## A search among crystals of three elements for a chosen mean nearest-neighbour distance

My question here is which of 9 crystals of three elements reaches a mean nearest-neighbour distance of 2.31 Å, with a tolerance of 0.03 Å. I answered it by calculating candidates one after another with SevenNet-0 in SevenNet. The table below gives the mean atomic mass of every candidate, which was known before the search began.

| candidate | mean atomic mass (u) |
|---|---|
| Li3OF (Pm-3m) | 11 |
| CoNiSi4 (P4/nmm) | 38 |
| Ba2SO (P4/mmm) | 81 |
| SrPb2F6 (I4/mmm) | 68 |
| Sr2NF (R-3m) | 52 |
| Li2InCd (Heusler) | 60 |
| Cd3HgTe4 (Pm) | 131 |
| LuYO3 (I4/mcm) | 62 |
| Cu2IF (P3m1) | 68 |

Earlier results for crystals of three elements show that those with a higher mean atomic mass mostly have a larger mean nearest-neighbour distance. I use this to guide the choice of the next candidate.

The search starts with Li3OF. Its mean nearest-neighbour distance is 1.99 Å. Since the value falls short of the target, the next candidate should have a higher mean atomic mass. I chose CoNiSi4 (38 u) and obtained 2.32 Å. With this, I have found the crystal sought. The search took two runs.